The question is which share of Si replaced by Pb brings the mean nearest-neighbour distance of Si6GeSn (P-42m) to 2.838 Å, within 0.020 Å. It is answered with PET-OMAD-S in UPET. Values are available at 0, 16.7, 50, 83.3 and 100 %. Other settings have no entries.

At 83.3 %, the first run gives 2.780 Å. The result is below the target. A second run at 16.7 % shows the direction. It gives 2.450 Å. Drawing a straight line through the last two results puts the target near 95 %. The closest setting we can use is 100 %. The result is 2.846 Å. This is close enough to 2.838 Å. The search is complete.